Which of the crystals of space group Pm has the wanted bulk modulus

There are 12 crystals of space group Pm to choose from. We want one whose bulk modulus is 17.8 GPa, to within 2.0 GPa. The bulk modulus is calculated for each candidate in turn, with UPET at the PET-OMat-S+D3(BJ) level.

For each candidate, the volume per atom is known from earlier calculations. The table lists these values.

\begin{tabular}{lr}
\hline
candidate & volume per atom (Å³) \\
\hline
CdCu4HgSi2Se8 & 22.17 \\
Mg2PbI3Br3 & 32.62 \\
AlInTeSe & 29.55 \\
Al2In2SbAsP2 & 25.52 \\
Mg4Zn4Te5Se3 & 28.14 \\
AlGaInAs3 & 24.64 \\
Mo4Te3SeS4 & 20.65 \\
Bi4Sb4Te5SeS6 & 28.24 \\
ScAl4Ga2InP8 & 21.44 \\
ZrHfP2Cl2 & 22.64 \\
HfSn3Se5S3 & 24.35 \\
Sb4Te4SeS & 29.44 \\
\hline
\end{tabular}

Earlier results for crystals of space group Pm show a trend. Those with a larger volume per atom mostly have a lower bulk modulus. We use this to guide the choice.

The first candidate is ScAl4Ga2InP8. Its bulk modulus comes out as 78.9 GPa. Since the value is too high, we look for a larger volume per atom. Mg2PbI3Br3 has 32.62 Å³. It gives 17.0 GPa. The result is close enough to the target. So this crystal is the one we wanted.